# The maximum zone-centre phonon frequency without LO shift of crystals of space group I-42d that contain arsenic and a search for a chosen value

We are looking for a crystal among 11 crystals of space group I-42d that contain arsenic whose maximum zone-centre phonon frequency without LO shift is 353 cm⁻¹ to within 7 cm⁻¹. The maximum zone-centre phonon frequency without LO shift is calculated for one candidate after another, using PBEsol in the unnamed plane-wave code. The mean atomic mass is already known for every candidate and is listed in the table below.

| candidate | mean atomic mass (u) |
|---|---|
| GaAlAs2 | 62 |
| CdPbAs2 | 117 |
| SiSnAs2 | 74 |
| ZnGeAs2 | 72 |
| In2SbAs | 107 |
| MgSiAs2 | 51 |
| ZnSnAs2 | 83 |
| ZnSiAs2 | 61 |
| GeSnAs2 | 85 |
| CdSnAs2 | 95 |
| MgGeAs2 | 62 |

A useful guide here comes from earlier results for crystals of space group I-42d that contain arsenic. In these, a higher mean atomic mass is mostly found together with a lower maximum zone-centre phonon frequency without LO shift, and we chose candidates accordingly.

We begin the search with GeSnAs2 and obtain a maximum zone-centre phonon frequency without LO shift of 248 cm⁻¹. Since we are below the target, we look for a lower mean atomic mass. For ZnSiAs2 it is 61 u, and the result is 390 cm⁻¹. The result is above the target. Following the rule of thumb, we turn to a higher mean atomic mass and try ZnGeAs2 (72 u), which gives 268 cm⁻¹. That is too low. The next candidate should have a lower mean atomic mass, so we choose GaAlAs2, with 62 u, and obtain 358 cm⁻¹. We can stop here, since GaAlAs2, at 358 cm⁻¹, is close enough to 353 cm⁻¹. The search took four runs.